### Locating the biaxial strain in the (100) plane that yields a desired volume per atom for Ga6AsP5 (Pmm2)

We determine the biaxial strain in the (100) plane at which Ga6AsP5 (Pmm2) attains a volume per atom of 20.95 Å³ to within 0.03 Å³, using PBEsol+D3(BJ) in GPAW 26.7.0. No setting other than -0.8, 0, +0.8 and +1.6 % can be sampled.

A first calculation at 0 % returns 20.48 Å³. The value obtained so far is too low. It is known that stretching a crystal usually gives it more volume, so the search moves to +0.8 % and obtains 20.70 Å³. Drawing a straight line through the last two results points to about +1.71 %. The run at +1.6 %, closest to this, gives 20.94 Å³. No further adjustment is required, as this result meets the tolerance.